For LiI (rock salt), which biaxial strain in the (001) plane gives a mean nearest-neighbour distance of 2.873 Å within 0.006 Å? Calculations with MACE-MPA-0+D3(BJ) in MACE decide. Restriction: the setting is limited to -3, -2, -1 and 0 %.

Run 1 (-1 %): 2.915 Å. The value is too high. Given that stretching a crystal usually moves its atoms apart, the appropriate next setting is -3 %. The run with -3 % gives 2.857 Å.

The linear estimate is about -2.4 %, and the nearest setting available is -2 %. It gives 2.886 Å. No setting meets the target. The neighbouring settings -3 % and -2 % give results on either side of 2.873 Å, but neither lies within the tolerance. The closer is -2 %, with 2.886 Å. Linear interpolation between the two results reaches the target at about -2.4 %.

All runs described above are listed below in the order in which they were made.

| strain (%) | mean nearest-neighbour distance (Å) |
|---|---|
| -1 | 2.915 |
| -3 | 2.857 |
| -2 | 2.886 |